At which pressure does the minimum direct gap of Kr (fcc) reach 8.22 eV within 0.03 eV? Determined by calculations with r2SCAN in VASP. Structures were relaxed beforehand with HSE06+D3. Only the settings 0, 2, 4, 6 and 8 GPa are available for runs.

Starting at 0 GPa, the result is 8.06 eV. Since the first run, at an extreme setting, fell short, the remaining candidates all lie on one side. 2 GPa gives 8.20 eV. The search is complete after two runs, as this result lies within tolerance.